# Searching among crystals that contain magnesium for a crystal with a prescribed maximum zone-centre phonon frequency without LO shift

In this protocol the maximum zone-centre phonon frequency without LO shift of 10 crystals that contain magnesium is calculated one crystal after the other with AM05 in SIESTA 5.4.2 until one of them reaches 530 cm⁻¹ within 20 cm⁻¹.

Values of the volume per atom from earlier calculations are available for all candidates and are listed below.

| candidate | structure | volume per atom (Å³) |
|---|---|---|
| LaMg | CsCl type | 30.16 |
| MgGeN2 | R3m | 12.27 |
| Mg2TaAlO6 | Fm-3m | 10.94 |
| Mg3Te2Se | P-3m1 | 24.43 |
| LiMg | CsCl type | 20.03 |
| MgZnSe2 | P6_3mc | 25.19 |
| Mg2Si | antifluorite | 21.41 |
| KMgSb | P4/nmm | 31.86 |
| MgHfTiPbO6 | F-43m | 12.62 |
| SrMg2N2 | P4mm | 16.49 |

Among crystals that contain magnesium, a larger volume per atom has in earlier results mostly gone together with a lower maximum zone-centre phonon frequency without LO shift. The search uses this to decide which candidate to try.

For MgZnSe2, with which the search opens, the result is 324 cm⁻¹. To raise the value toward the target, a crystal with a smaller volume per atom is chosen next: LiMg, at 20.03 Å³, which gives 355 cm⁻¹. Since the result lies below the target, we turn to a crystal with a smaller volume per atom, namely SrMg2N2 at 16.49 Å³. It gives 605 cm⁻¹. With the target set at 530 cm⁻¹, the computed values and the rule behind the search indicate that the crystal sought should have a volume per atom somewhere between 16.49 Å³ and 20.03 Å³. None of the untried candidates lies in that range, so the search ends after three runs. The result that came nearest was 605 cm⁻¹, obtained for SrMg2N2.